A target volume per atom in crystals that contain zinc

Here's the question. We have 11 crystals that contain zinc. Which one has a volume per atom of 20.30 Å³, within 0.60 Å³? We calculate the volume per atom with PBE in VASP, one candidate at a time.

First, the mean atomic mass. We already have it for all of them:

\begin{tabular}{lrr}
\hline
candidate & structure & mean atomic mass (u) \\
\hline
ZnS & zinc blende & 48.72 \\
Zn4Ag4SiSnTe6Se4 & P1 & 96.06 \\
ZnSiN2 & Pna2\_1 & 30.37 \\
ZnCdSe2 & P-4m2 & 83.93 \\
Zn5O2 & P3m1 & 51.27 \\
Zn3Se & Im-3m & 68.78 \\
Zn3BeTe4 & P-43m & 89.44 \\
ZnSnN2 & P-3m1 & 53.03 \\
ZnSb2C & P-4m2 & 80.23 \\
ZnO & Pm-3m & 40.69 \\
ZnCd2Se2S & P4/mmm & 80.03 \\
\hline
\end{tabular}

For crystals that contain zinc, a higher mean atomic mass mostly goes with a larger volume per atom. That is what earlier results show. So it guides our choice.

The first run is Zn5O2, and it gives 14.26 Å³.

Too low. So next we want a higher mean atomic mass. That's Zn3Se, at 68.78 u. It gives 20.01 Å³.

That matches 20.30 Å³. This is the one. It took two runs.